At what thickness of a film with (001) faces does the ionisation energy of AlN (rock salt) reach 5.072 eV, to within 0.008 eV? We answer this with LDA calculations in GPAW. Note for reference: the atomic positions and cells were relaxed with r2SCAN before these calculations were run. Calculations are available only at 6.1, 10.1, 14.2 and 18.2 Å, so the answer has to be one of these settings.

We begin at 14.2 Å and obtain 5.033 eV. The value is below the target. With only one point we cannot tell the direction, so we try 18.2 Å as well, which gives 5.006 eV.

Since the result moved away from the target, we switch to 6.1 Å on the other side and find 5.159 eV. The target lies between the results at 6.1 Å and 14.2 Å, so the next run is at 10.1 Å, between the two. It gives 5.074 eV. Since this is within the tolerance of the target value, the search is complete after four runs.